### The pressure at which ZrSe2 (CdI2 type) reaches a target volume per atom

The question here is which pressure sets the volume per atom of ZrSe2 (CdI2 type) to 24.693 Å³, within 0.100 Å³, and we answer it with r2SCAN+rVV10 calculations in VASP. Calculations are possible at 0, 1.5, 3 and 4.5 GPa and at no intermediate or further settings.

We start at 0 GPa and obtain 25.696 Å³.

The value so far is too high. Since pressure lowers the volume per atom, the next run moves to 3 GPa, which gives 23.874 Å³.

A linear estimate from the last two runs places the target near 1.7 GPa. We run at 1.5 GPa, the closest setting available, and obtain 24.636 Å³.

The result meets the target within the tolerance, and the search stops after three runs.